Objective: find the biaxial strain in the (010) plane at which the minimum direct gap of Al2GaInN4 (Pm) reaches 1.41 eV within 0.02 eV. Each run is a PBEsol calculation in VASP. Runs are available only at the following settings: 0, +0.75, +1.5 and +2.25 %.

At 0 %, the calculated value is 1.63 eV. Run 1 was made at an extreme setting, and its result was too high. The search therefore continues on one side only, with +0.75 %. Result: 1.52 eV. From a linear estimate the target lies at about +1.50 %. At +1.5 %, the nearest available setting, the value is 1.41 eV. This meets the target within the tolerance, which concludes the search.